A search over crystals that contain europium for a given maximum atomic spin moment

Among 12 crystals that contain europium, I looked for one with a maximum atomic spin moment of 6.61 μB to within 0.01 μB. The calculations were done with PBE+U in VASP, one candidate at a time.

Here is the volume per atom of each candidate, as known from earlier calculations:

\begin{tabular}{lr}
\hline
candidate & volume per atom (Å³) \\
\hline
EuCu2GeSe4 (P3\_121) & 24.74 \\
EuZrB2O6 (R-3c) & 12.63 \\
EuAlCo4 (P6/mmm) & 14.92 \\
EuAl2Ga2O7 (C2/c) & 14.10 \\
Eu3In3Bi4 (I-43d) & 34.07 \\
Eu3Al3Ga2 (P6\_3/mmc) & 24.76 \\
EuIr4P4 (P4\_2/nmc) & 16.16 \\
EuCo9Si4 (I4/mcm) & 12.31 \\
EuIr6Ge4 (P-6m2) & 16.29 \\
Ca2EuInN3 (Cmcm) & 17.99 \\
Eu2Co12P7 (P-6) & 12.28 \\
BaEu3I8 (I4/mmm) & 44.43 \\
\hline
\end{tabular}

For crystals that contain europium, earlier results suggest that the volume per atom and the maximum atomic spin moment mostly rise together: a larger volume per atom tends to mean a larger maximum atomic spin moment. I chose the candidates with this in mind.

First came Eu3Al3Ga2. Its maximum atomic spin moment came out at 6.76 μB. Since the result is above the target, I moved to a smaller volume per atom and took Eu2Co12P7 (12.28 Å³), which gave 6.62 μB. That matches the target of 6.61 μB within the tolerance, so this is the crystal I was looking for. It took two runs to find it.